We have 15 crystals of space group I-42m that contain tellurium to choose from. We want one with an elastic constant C12 of 39.13 GPa, give or take 0.70 GPa. Each candidate is calculated in turn with PBEsol in the unnamed code.

The table below lists the formation energy for every candidate, taken from earlier calculations.

```
candidate   formation energy (eV/atom)
Mg2GaAgTe4                     -0.5104
Ga2HgTe4                       -0.2559
Cu2HgSiTe4                     -0.0827
CdAg2SnTe4                     -0.1550
Li2HgPbTe4                     -0.3715
Al4GeSb2Te                     -0.1329
Ga4GeSb2Te                     -0.1358
Cu3SbTe4                       -0.0114
CdAg2GeTe4                     -0.1083
ZnCu2GeTe4                     -0.1367
CdAg2SiTe4                     -0.1167
Ca2AlAgTe4                     -0.7776
Mg2AlAgTe4                     -0.5549
TlAgHg2Te4                     -0.1048
Li2CdSiTe4                     -0.4778
```

Earlier results for crystals of space group I-42m that contain tellurium link the two properties: a higher formation energy mostly comes with a higher elastic constant C12. This holds for crystals of space group I-42m that contain tellurium, and we use it to guide the choice. We start with Ga2HgTe4. The result is 36.44 GPa. Too low. The next candidate should have a higher formation energy. We choose CdAg2SnTe4, whose formation energy is -0.1550 eV/atom, and get 39.28 GPa. So the search ends here, after two runs. This is the crystal we wanted.